This section follows a search for the biaxial strain in the (001) plane that gives GeSnO4 (Cmmm) a strain normal to the plane of -1.20 %, within 0.10 %, the strain normal to the plane being calculated with rigid-ion Morse in LAMMPS 22 Jul 2025. The search is confined to the settings -2, -1, +1 and +2 %, since these are the only ones at which a run can be made.

We begin at +1 %, where the calculation gives -0.62 %.

It is known that a crystal that is stretched in a plane usually gets thinner across it. With the current value too high, this fixes the side on which the search must continue, and the run with +2 % returned -1.20 %.

That is close enough to -1.20 %, so no further run is needed.